Target: a mean nearest-neighbour distance of 1.899 Å ± 0.003 Å for AlN (wurtzite). The setting varied is biaxial strain in the (0001) plane, and each run is a PBEsol calculation in VASP. The available settings are limited to 0, +1.2, +2.4 and +3.6 %.

A first calculation at 0 % returns 1.891 Å. It is known that stretching a crystal usually moves its atoms apart. As the value at this point was too low, +2.4 % was chosen next and returned 1.910 Å. A straight line through the last two runs reaches the target at about +1.0 %. The nearest available setting is +1.2 %, which gives 1.905 Å. The search closes with no setting found. +1.2 % gives the closest result, 1.905 Å, and is one of the two neighbouring settings 0 % and +1.2 % whose results bracket 1.899 Å. Joining those results with a straight line gives about +0.7 % for the target.

Below is a complete list of the runs described in this section, in chronological order.

\begin{tabular}{lr}
\hline
strain (\%) & mean nearest-neighbour distance (Å) \\
\hline
0 & 1.891 \\
2.4 & 1.910 \\
1.2 & 1.905 \\
\hline
\end{tabular}